Target minimum direct gap among crystals of space group P-3m1

A minimum direct gap of 2.2 eV, within 0.1 eV, is looked for among 9 crystals of space group P-3m1. Candidates are calculated singly with r2SCAN+D3(BJ) in VASP.

The volume per atom of each candidate, known from earlier calculations, is listed in the table below.

| candidate | volume per atom (Å³) |
|---|---|
| BSe | 16.2 |
| ZnCd2Cl6 | 23.4 |
| BTe | 21.0 |
| Bi2Sb4Te9 | 33.4 |
| BS | 13.8 |
| HfSn3Se8 | 26.1 |
| BaMg2Bi2 | 33.7 |
| BaCd2As2 | 27.2 |
| HfPtS4 | 20.5 |

For crystals of space group P-3m1, earlier results indicate that the minimum direct gap is mostly smaller when the volume per atom is larger. This trend was applied when selecting candidates.

The first candidate is BS, for which 3.4 eV is obtained. The result is above the target. HfPtS4, whose volume per atom is larger (20.5 Å³), is calculated next, and 1.6 eV is obtained. The linear estimate from the last two results is a volume per atom of about 18.3 Å³. The remaining candidate nearest to that is BSe, at 16.2 Å³, and it gave 3.2 eV. Search outcome: no match. According to the guiding rule and the values computed so far, the wanted crystal should have a volume per atom in the range 16.2 Å³ to 20.5 Å³. No candidate left untested falls within this range. The closest value, 1.6 eV, was given by HfPtS4.